Mean nearest-neighbour distance among crystals of space group P3m1 that contain carbon

Which of 11 crystals of space group P3m1 that contain carbon has a mean nearest-neighbour distance of 2.201 Å, within 0.010 Å? Candidates are calculated one after another with PBE in GPAW 26.7.0. Known values of mean atomic mass for all candidates are listed below.

| candidate | mean atomic mass (u) |
|---|---|
| Ti3Ta5C4 | 91 |
| Ta2NbCN2 | 82 |
| Si5Ge3PbC3 | 50 |
| Si3SnC4 | 31 |
| TaW2Mo2C5 | 80 |
| TaGe2Pb2C | 125 |
| HfSiC2 | 58 |
| TiGeSnC | 63 |
| VInSnC | 74 |
| NbSi5Ge3C3 | 41 |
| Si5C | 25 |

For crystals of space group P3m1 that contain carbon, earlier results show that the mean nearest-neighbour distance is mostly larger where the mean atomic mass is higher. This rule guides which candidate comes next.

A first calculation, for Si5C, yields 2.142 Å.

The value is below the target. A candidate with a higher mean atomic mass, Si3SnC4 at 31 u, gives 1.919 Å.

Si3SnC4 does not follow the rule of thumb: its result lies further from the target. The mean atomic mass is only part of the picture. Since the result falls short of the target, Ta2NbCN2 follows, its mean atomic mass being higher at 82 u. The result is 2.229 Å.

With the result too high, VInSnC is chosen for its lower mean atomic mass of 74 u. It returns 2.162 Å.

Linear estimate: a mean atomic mass near 79 u. The closest remaining candidate is TaW2Mo2C5, at 80 u, with a result of 2.200 Å.

This is the crystal the search was looking for, found after five runs.